Finding the biaxial strain in the (0001) plane that gives ScInO3 (R32) a chosen density

The goal is the biaxial strain in the (0001) plane at which ScInO3 (R32) has a density of 5.30 g/cm³, to within 0.01 g/cm³. Each run uses PBE in SIESTA. Runs are possible only at 0, +1, +2 and +3 %.

A first calculation at 0 % gives 5.41 g/cm³.
The value so far is too high. Since stretching a crystal usually lowers its density, the next setting is +2 %. It gives 5.30 g/cm³.
This is within the tolerance. The search ends.